**Finding the share of Br replaced by I that gives Li4BrCl3 (R-3m) the volume per atom we want**

Here we're looking for the share of Br replaced by I that gives Li4BrCl3 (R-3m) a volume per atom of 19.1 Å³, within 0.1 Å³. The calculations are done with PBE in GPAW 26.7.0. We can only run it at 0, 33.3, 66.7 and 100 %, so those are the settings to pick from.

Our first run is at 100 %, and it comes out at 19.6 Å³. Here the first run already used the outermost setting and landed too high. With only one side left to try, we take 33.3 %, and the result is 18.5 Å³.

The linear estimate from the last two runs puts the target at about 70 %. At 66.7 %, the nearest option, we get 19.1 Å³. This is close enough to 19.1 Å³, within the tolerance, so the search is done after three runs.

Here are all the runs from above, in the order we did them.

```
share replaced (%),volume per atom (Å³)
100,19.6
33.3,18.5
66.7,19.1
```